# Finding a crystal with a set surface energy among films with (11-20) faces

The task is to pick out, from 13 films with (11-20) faces, a crystal whose surface energy is 0.920 J/m² within 0.060 J/m². Candidates are run one after another with PET-OMat-S in UPET 0.3.1. Mean nearest-neighbour distance for each candidate, from earlier calculations:

\begin{tabular}{lrrr}
\hline
candidate & crystal structure & film & mean nearest-neighbour distance (Å) \\
\hline
SiGe2Pb(11-20) & P3m1 & 10.6 Å & 2.5167 \\
Y2CoAgBi2(11-20) & R3m & 7.0 Å & 2.7372 \\
SiGeC(11-20) & P3m1 & 5.0 Å & 1.9662 \\
Si2GeC(11-20) & P6\_3mc & 8.6 Å & 2.0152 \\
Zn4TeS3(11-20) & P3m1 & 3.9 Å & 2.3117 \\
AlGaAsN(11-20) & P3m1 & 8.8 Å & 2.0463 \\
Si3GeSn2C4(11-20) & P3m1 & 3.4 Å & 1.9281 \\
MnCdTe2(11-20) & P-3m1 & 8.5 Å & 2.8631 \\
ScInSe3(11-20) & P6\_3/mmc & 4.3 Å & 2.6201 \\
GeC(11-20) & R-3m & 13.0 Å & 1.7582 \\
SnPb4S5(11-20) & R-3m & 6.3 Å & 2.6956 \\
ZnSnN2(11-20) & P-6m2 & 3.6 Å & 2.0420 \\
WMoC(11-20) & R3m & 6.0 Å & 2.0464 \\
\hline
\end{tabular}

Past results for films with (11-20) faces: where the mean nearest-neighbour distance is larger, the surface energy is mostly lower. Choosing candidates on that basis.

The first crystal calculated is Zn4TeS3(11-20), giving 0.182 J/m². Going to a smaller mean nearest-neighbour distance because the value is too low: Si2GeC(11-20), mean nearest-neighbour distance 2.0152 Å, result 0.282 J/m². Since the last result is too low, tried GeC(11-20) (a smaller mean nearest-neighbour distance, 1.7582 Å) and got 1.501 J/m². The last two results, joined by a straight line, meet the target at a mean nearest-neighbour distance of about 1.8807 Å. Of the remaining crystals, Si3GeSn2C4(11-20) (1.9281 Å) is closest. It gives 0.903 J/m². This is the crystal sought (target 0.920 J/m²). Search stopped after four runs.